For Al2GaInSbAs3 (P2_1), the pressure is varied until the volume per atom lies within 0.10 Å³ of 23.99 Å³. The volume per atom at each setting is calculated with PBEsol in Quantum ESPRESSO. Runs are available only at 0, 1.5, 3, 4.5 and 6 GPa.

Run 1 at 0 GPa: 25.46 Å³. The last result is too high. Given that pressure lowers the volume per atom, the search continues with 3 GPa. The result there is 24.39 Å³. A linear estimate from the last two runs puts the target near 4.1 GPa. The closest setting available is 4.5 GPa, and it yields 23.93 Å³. The search is complete after three runs, since this value is within the tolerance.